Among 8 crystals of space group P3m1, we seek one whose density of states near the Fermi level is 0.424 states/eV per atom, to within 0.010 states/eV per atom. Each candidate is calculated in turn with vdW-DF2, using SIESTA. All structures entered the calculations in the form obtained from an earlier relaxation with rev-vdW-DF2. The known values of the mean atomic mass for the candidates are given in the following table.

| candidate | mean atomic mass (u) |
|---|---|
| ReWTe2Se2 | 130.53 |
| GaGe2SbTe5 | 108.30 |
| B2TeC | 40.31 |
| TiSnSe2S2 | 64.77 |
| NbWTe2Se2 | 114.98 |
| ZrWTe2Se2 | 114.70 |
| ReSnS4 | 72.19 |
| TiWTe2Se2 | 107.47 |

Since earlier results for crystals of space group P3m1 show that a higher mean atomic mass mostly accompanies a higher density of states near the Fermi level, we let the mean atomic mass guide the choice.

For B2TeC, the first candidate, the density of states near the Fermi level is found to be 0.196 states/eV per atom.

The value lies below the target, which points to a crystal with a higher mean atomic mass. For ReSnS4, with 72.19 u, the result is 0.432 states/eV per atom.

The result matches the target of 0.424 states/eV per atom within the tolerance, so this is the crystal we were looking for.